To determine the thickness of a film with (100) faces that gives Al2O3 (C2/m) an ionisation energy of 6.89 eV (within 0.01 eV), I performed calculations with WC in SIESTA 5.4.2. I did not relax the structures with the method used for the properties but beforehand, with PBEsol. The available data are limited to the settings 5.7, 11.5, 17.2 and 22.9 Å.

The first run, at 11.5 Å, gives 7.06 eV. As the value is too high and its dependence on the setting is not yet known, I made a second run at 5.7 Å. It gives 7.14 eV.

That step moved the value away from the target. The next run was therefore on the other side, at 22.9 Å, and gives 6.90 eV. That is close enough to 6.89 eV, and the search is complete.